The pressure at which the band gap of CsCrP2Se7 (C2) attains 0.689 eV, to within 0.007 eV, is to be determined. For this purpose, calculations are carried out with PBE using VASP 6.6.1. The settings open to calculation are restricted to 0, 0.5, 1, 1.5 and 2 GPa.

A first calculation is made at 0.5 GPa, giving 0.706 eV. This exceeds the target, but one run alone does not reveal how the value responds to the setting. A second run at 0 GPa gives 0.759 eV. The change was in the wrong sense, and the setting is therefore moved to the other side, to 1 GPa, where 0.673 eV is obtained. The search ends without a setting that satisfies the tolerance. The target of 0.689 eV is enclosed by the results for 0.5 GPa and 1 GPa, two neighbouring settings, and the smaller deviation is found at 1 GPa, where the value is 0.673 eV. Linear interpolation places the target at about 0.76 GPa.